To find a band gap of 3.524 eV, within 0.100 eV, among 12 films that contain zinc, we evaluate the candidates one at a time with r2SCAN in the unnamed code.

The table below collects the mean nearest-neighbour distance of every candidate, taken from earlier calculations.

| candidate | crystal structure | film | mean nearest-neighbour distance (Å) |
|---|---|---|---|
| ZnTe(11-20) | P6_422 | 9.2 Å | 2.62 |
| ZnCdO2(110) | P4/mmm | 11.5 Å | 2.18 |
| ZnCd4Te4Se(100) | I-4m2 | 6.7 Å | 2.69 |
| ZnHgSe2(100) | Pna2_1 | 10.7 Å | 2.46 |
| Zn4SeS3(11-20) | P3m1 | 3.8 Å | 2.26 |
| ScZnPd(100) | Cmcm | 8.5 Å | 2.65 |
| Zn2Al7(10-10) | P-31m | 4.2 Å | 2.78 |
| ZnCd2Se2S(100) | I-4m2 | 8.4 Å | 2.46 |
| Zn2Al21Ag5(11-20) | – | 10 Å, Zn at the surface | 2.72 |
| MgZn2P2(11-20) | – | 8 Å, Zn at the surface | 2.43 |
| TiZnO3(0001) | R-3 | 13.8 Å | 1.89 |
| ScZnGaO4(11-20) | R3m | 8.2 Å | 1.93 |

Earlier results indicate that, within films that contain zinc, the band gap is mostly smaller where the mean nearest-neighbour distance is larger. This trend guides the selection.

First in line is ZnTe(11-20), with a calculated band gap of 0.856 eV. Since the value is too low, the search moves to ScZnGaO4(11-20), whose mean nearest-neighbour distance is smaller at 1.93 Å. Its result is 3.075 eV. To raise the result, the next candidate is TiZnO3(0001), whose mean nearest-neighbour distance of 1.89 Å is smaller. It gives 3.539 eV. The search therefore ends with this crystal, after three runs.